### Setting the biaxial strain in its plane to reach a chosen electron affinity in Ga3Se2S (single layer)

At which biaxial strain in its plane does the electron affinity of Ga3Se2S (single layer) come to 3.7 eV? We accept results within 0.1 eV. The calculations use PBE in GPAW. Only the following settings are possible for the runs: -1.5, 0, +1.5 and +3 %.

We start at 0 %. The result is 4.0 eV. The result is too high. One run is not enough to show the direction. So we also run at +3 %, which gives 4.5 eV.

From the last two runs, a straight line puts the target near −1.8 %. We use −1.5 %, which is nearest. This gives 3.7 eV. This result is within the tolerance. The search took three runs in total.